Screening crystals of space group P2/m that contain germanium for a specified formation energy

Among 10 crystals of space group P2/m that contain germanium, one with a formation energy of -0.6870 eV/atom, within 0.0800 eV/atom, was to be found. Candidates were calculated one at a time with PBEsol in SIESTA. The table below gives the volume per atom for each candidate, as obtained in earlier calculations.

| candidate | volume per atom (Å³) |
|---|---|
| HfSi2GeO8 | 9.4 |
| Si2GeSnO8 | 9.4 |
| Ti4Si3Ge | 14.7 |
| Zr2GeSnO8 | 12.0 |
| ZrSi2GeO8 | 9.5 |
| Cd3Ni4Ge3 | 15.1 |
| Hf4Si3Ge | 17.5 |
| GeSn3O8 | 11.8 |
| Zr3GeO8 | 12.0 |
| Zr4Si3Ge | 18.0 |

The candidates were chosen with the help of earlier results for crystals of space group P2/m that contain germanium, in which a larger volume per atom mostly goes together with a higher formation energy.

For Zr3GeO8, the first candidate, the formation energy came out as -3.0054 eV/atom. Too low, so the search moved to a larger volume per atom, choosing Zr4Si3Ge at 18.0 Å³. It gave -0.6664 eV/atom. With this value the target of -0.6870 eV/atom is reached within the tolerance, and this crystal was taken as the answer after two runs.